Biaxial strain in the (100) plane as a control on the minimum direct gap of Zn5Se3S2 (I-4m2)

The aim is to find the biaxial strain in the (100) plane at which Zn5Se3S2 (I-4m2) attains a minimum direct gap of 1.824 eV, to within 0.009 eV. Calculations with r2SCAN in VASP provide the answer. The crystal structures rest on a relaxation with PBE, carried out before the present calculations. Only the settings 0, +0.5, +1 and +1.5 % enter the calculations, so the answer must come from among them.

We begin at 0 % and obtain 1.950 eV.

With the first run at the edge of the range and its value too high, every remaining candidate lies on one side. The search turns to +1 % and obtains 1.830 eV. The value now falls within the tolerance, which ends the search after two runs.